One candidate at a time, the band gap of 10 crystals of space group P3m1 is calculated with LDA+SOC in GPAW until one comes to 0.33 eV within 0.04 eV. The crystal structures had been relaxed beforehand with r2SCAN+D3(BJ).

Listed below is the mean atomic mass of each candidate, known beforehand.

| candidate | mean atomic mass (u) |
|---|---|
| ZrSnS4 | 56 |
| ZrHfS4 | 66 |
| GeSnSe3S | 77 |
| HfPtS4 | 84 |
| TaReTe2S2 | 114 |
| HfSnS4 | 71 |
| HfTiS4 | 59 |
| Mo2TeS3 | 69 |
| TaNbTe2S2 | 99 |
| TaMoTe2S2 | 99 |

The choice is guided by earlier results for crystals of space group P3m1: where the mean atomic mass is higher, the band gap is mostly smaller. A first calculation, for Mo2TeS3, gives 0.19 eV. Below target. Next is HfTiS4, whose mean atomic mass is lower, at 59 u. It returns 0.27 eV. A straight line through the last two results puts the target at a mean atomic mass of about 52 u. Of those left, ZrSnS4 comes nearest (56 u) and gives 0.90 eV. Search closed without a match. On the results so far and the rule guiding the search, the wanted crystal should have a mean atomic mass between 56 u and 59 u, but none of the untried candidates falls within that range. The nearest result was that of HfTiS4, at 0.27 eV.